We screen 11 crystals of space group P4/mmm for an elastic constant C11 of 202.19 GPa, within 4.00 GPa, calculating one candidate after another with PBE in VASP 6.6.1.

From earlier calculations, the candidates have the following mean nearest-neighbour distances.

```
candidate  mean nearest-neighbour distance (Å)
HfNbC2                                  2.2746
Lu2PN                                   2.5924
AlGeAsSe                                2.7132
Fe2NiRu                                 2.5058
Mg2ZrTiO6                               2.1197
Ba2TaAlO6                               2.1535
KLaSn2O6                                2.2110
Ba2TaGaO6                               2.1593
AuPd                                    2.8553
Al2CuIr                                 2.5950
Ba2TaInO6                               2.2042
```

For crystals of space group P4/mmm, earlier results show that a larger mean nearest-neighbour distance mostly goes with a lower elastic constant C11, and the choice of candidates follows this.

1. The elastic constant C11 of Ba2TaAlO6, the first candidate, comes out as 305.27 GPa.
2. Too high, so we move to a larger mean nearest-neighbour distance: Fe2NiRu, with 2.5058 Å, gives 199.87 GPa.

With the target of 202.19 GPa met within tolerance, this crystal ends the search. In total, two runs were made.